For GePbSe3 (P3m1), we look for the biaxial strain in the (0001) plane that gives a density of states near the Fermi level of 0.501 states/eV per atom, accepting a deviation of 0.007 states/eV per atom. The runs are done with Quantum ESPRESSO at the PBE level. Before these calculations, all structures were relaxed with rVV10. For this question, only the settings -3, -1.5, 0, +1.5 and +3 % are open to us in the runs.

The starting point is 0 %, with a result of 0.425 states/eV per atom. The result lies below the target. Since one run gives no direction, we probe at -1.5 % and get 0.392 states/eV per atom.

The last two runs, joined by a straight line, point to roughly +3.5 %. At +3 %, the nearest setting available, the result is 0.496 states/eV per atom. At +3 %, with 0.496 states/eV per atom, the target of 0.501 states/eV per atom is met after three runs.